Exercise: which of 13 crystals that contain bismuth has an elastic constant C13 of 32 GPa, within 2 GPa? The elastic constant C13 is calculated with LDA in SIESTA, one candidate at a time.

From earlier calculations, the candidates have the following values of mean nearest-neighbour distance.

```
candidate         mean nearest-neighbour distance (Å)
Mg3Bi2 (P-3m1)                                 2.9450
Bi4Te3Se3 (R-3m)                               3.0015
NaBiO3 (R3c)                                   2.1380
Bi2S3 (R-3m)                                   2.7830
Bi2Se3 (R-3m)                                  2.9079
In2BiSb (P-4m2)                                2.8361
Bi2SeO2 (I4/mmm)                               2.5056
Ba4Bi2O (I4/mmm)                               2.9771
Ca2BiI (P3m1)                                  3.0736
LiBiO3 (R3c)                                   2.0140
Al2BiAs (P-4m2)                                2.5514
BiSbTeSe2 (R3m)                                2.9124
InCdBiTe (R3m)                                 2.8205
```

Earlier results for crystals that contain bismuth show that a larger mean nearest-neighbour distance mostly goes with a lower elastic constant C13. This guides the choice.

The first candidate is Mg3Bi2, with an elastic constant C13 of 25 GPa. Since the value is too low, Bi2S3 follows, its mean nearest-neighbour distance being smaller at 2.7830 Å. It yields 31 GPa. This is the one looked for. It agrees with 32 GPa within the tolerance.